The question was which of 13 crystals that contain sodium has a formation energy of -1.2181 eV/atom, within 0.1000 eV/atom. The formation energy was calculated with PBEsol in VASP, for one candidate at a time. The table below gives the volume per atom for each candidate, as obtained in earlier calculations.

```
candidate            volume per atom (Å³)
Na2ZrSe3 (P-1)                       23.5
NaAg3F4 (Pm-3m)                      14.3
NaSbN2 (R-3m)                        12.6
NaInS2 (R-3m)                        20.7
Na2AgBiSb2 (P-4m2)                   28.4
BaNaTi2O6 (P4/mmm)                   12.0
NaLaZrHfO6 (Cm)                      13.2
Na2HgSiTeSe3 (Cm)                    27.2
Na2Ga2Si3GeO12 (P1)                  10.8
RbK3Na4Se4 (P-43m)                   32.5
NaHf2AlO6 (P4/mmm)                   12.9
NaBiTeSe (R3m)                       29.2
NaLi2Sc3N3Cl3 (Cm)                   14.7
```

Earlier results for crystals that contain sodium show that those with a larger volume per atom mostly have a higher formation energy, and this was used to guide the choice of candidates. The first candidate taken was BaNaTi2O6, and its formation energy came out as -2.7848 eV/atom. Too low a result was obtained, and the next candidate, Na2ZrSe3, was picked for its larger volume per atom of 23.5 Å³. Its result is -1.2371 eV/atom. After two runs, Na2ZrSe3 was found to meet the target, with -1.2371 eV/atom.